At which thickness of a film with (111) faces does the minimum direct gap of Li2O (antifluorite) come to 2.84 eV, within 0.01 eV? This was determined from PBE calculations performed in VASP. Runs are available at 5.3, 10.7, 16 and 21.4 Å and at no other settings.

The first run was performed at 16 Å and gave 2.96 eV. As this exceeds the target and the direction of change was not yet known, we performed a further calculation at 10.7 Å, which yielded 2.95 eV.

As the shift was in the right sense but too small, the search continued to 5.3 Å, where the value was 2.85 eV. With this value inside the tolerance, the search was concluded.